I wanted to know at which pressure the lattice parameter b of KYGa2Sb2 (Pmm2) reaches 4.2481 Å, within 0.0030 Å. I answered this with calculations using PBE in VASP 6.6.1. My runs can be set up at 0, 1.5, 3 and 4.5 GPa and nowhere else.

The first run, at 0 GPa, gives 4.2916 Å.

The current value is too high. From physics, pressure usually shortens the lattice parameters. The next setting is therefore 3 GPa, and there the value is 4.2477 Å.

That result lies close enough to the target of 4.2481 Å, and the search stops after two runs.